Search over 10 crystals that contain nitrogen. Target Young's modulus: 80.6 GPa within 10.0 GPa. Each candidate is a separate PET-OMAD-S calculation in UPET 0.3.1.

The following table gives the formation energy of each candidate. All values come from earlier calculations.

```
candidate           formation energy (eV/atom)
TiWN (P4/nmm)                            -0.43
GaIn3As2N2 (P-4m2)                        0.04
YAlIn2N4 (I4/mmm)                        -0.61
Sc3NbN4 (Pm-3m)                          -1.94
HfMo3N4 (P-3m1)                          -0.81
Si2GeSn3N8 (C2)                          -0.29
YAlIn2N4 (Pm)                            -0.72
Ti2MoN3 (I4/mmm)                         -1.39
YAl2Ga3N6 (Cm)                           -0.98
TaNb2CN2 (Pm)                            -0.96
```

Known trend for crystals that contain nitrogen: as formation energy rises, Young's modulus mostly falls. The choice of candidates follows this.

The search starts with TiWN, which gives 256.1 GPa. The result is above the target. GaIn3As2N2 has a higher formation energy (0.04 eV/atom) and is tried next. It gives 79.8 GPa. This is the crystal the search was for. The search ends.